Determination of the biaxial strain in its plane required for a given density of states near the Fermi level of TiSe2 (single layer)

For TiSe2 (single layer), the biaxial strain in its plane is sought at which the density of states near the Fermi level equals 0.28 states/eV per atom within a tolerance of 0.01 states/eV per atom. The calculations use PBEsol in Quantum ESPRESSO. At settings other than -3, -1.5, 0, +1.5 and +3 %, no runs could be done.

At 0 %, the first calculation yields 0.31 states/eV per atom. Being too high, the result calls for a change of setting whose direction is not yet known. The run at +1.5 % gives 0.28 states/eV per atom. The result 0.28 states/eV per atom at +1.5 % lies within the tolerance. The search ends after two runs.